**Searching crystals of space group Pmn2_1 for a wanted density of states near the Fermi level**

Task: among 9 crystals of space group Pmn2_1, find one with a density of states near the Fermi level of 0.24 states/eV per atom, within 0.02 states/eV per atom. Each candidate is calculated separately with PBEsol in GPAW 26.7.0. The crystal structures were relaxed beforehand with r2SCAN, a different method from the one used for these values.

The mean atomic mass of each candidate is already known and is listed below:

| candidate | mean atomic mass (u) |
|---|---|
| PdPtSi2 | 89.42 |
| AgGaS2 | 60.43 |
| B2AsN | 27.64 |
| InCoAuBi | 144.93 |
| Pt2SiGe | 122.72 |
| GaBSbN | 54.08 |
| HfPtGe2 | 129.71 |
| TiPtSiGe | 85.92 |
| HfPtSi2 | 107.44 |

For crystals of space group Pmn2_1, the mean atomic mass and the density of states near the Fermi level mostly rise together in earlier results, with a higher mean atomic mass going with a higher density of states near the Fermi level. The choice below follows this.

We start with InCoAuBi. Its density of states near the Fermi level comes out as 0.63 states/eV per atom.

Since the result is too high, we pick a crystal with a lower mean atomic mass, namely AgGaS2 (60.43 u), and get 0.03 states/eV per atom.

From a linear estimate based on the last two results, the target lies near a mean atomic mass of 90.00 u. We take PdPtSi2 (89.42 u) and get 0.24 states/eV per atom.

The search among the candidates therefore ends with this crystal, whose result lies within the tolerance.